NaS (P6_3/mmc): finding the strain along [0001] under uniaxial stress that gives a chosen minimum direct gap

This section determines the strain along [0001] under uniaxial stress at which NaS (P6_3/mmc) attains a minimum direct gap of 2.321 eV, with a tolerance of 0.004 eV. All runs use HSE06 in VASP 6.6.1. A separate relaxation with PBE supplied the crystal structures. Runs are possible at -1, -0.5, 0, +0.5 and +1 % and at no other setting.

At 0 %, the calculation yields 2.368 eV.

With the value above the target, a probe at +1 % follows. It returns 2.323 eV.

With this result the target is met within the tolerance. In total the search took two runs.